# The pressure that gives ZrVSiGe (Pmm2) a chosen lattice parameter a

For ZrVSiGe (Pmm2), the aim is to locate the pressure at which the lattice parameter a equals 3.601 Å within 0.003 Å. The runs below were done with PBEsol in GPAW 26.7.0. Calculations for this entry are available only at 0, 2.5, 5, 7.5 and 10 GPa.

At 0 GPa, the starting point, the calculation yields 3.615 Å. Given that pressure usually shortens the lattice parameters, a result that is too high calls for a move toward 5 GPa. The run there gives 3.587 Å. A linear estimate from the last two results puts the target near 2.5 GPa, so the next run is at 2.5 GPa, the closest setting available, and gives 3.600 Å. The result lies within the allowed deviation from the target, so the search ends after three runs.